Dependence of the volume per atom of LiRh2As (Heusler) on pressure

The search described here concerns the pressure at which the volume per atom of LiRh2As (Heusler) attains 12.1 Å³, allowing a deviation of 0.1 Å³. It relies on calculations with r2SCAN, run in GPAW 26.7.0. Results can be obtained at 0, 3, 6 and 12 GPa, and at no other settings.

The search begins at 0 GPa, where the result is 12.9 Å³. The result so far is too high. The relation that pressure lowers the volume per atom determines the side on which the search continues, and the calculation at 3 GPa yields 12.7 Å³. The last two runs, joined by a straight line, indicate the target at roughly 12.0 GPa. The closest setting that can be used is 12 GPa, where the result is 12.2 Å³. The result is therefore close enough to the target of 12.1 Å³, and the search ends after three runs.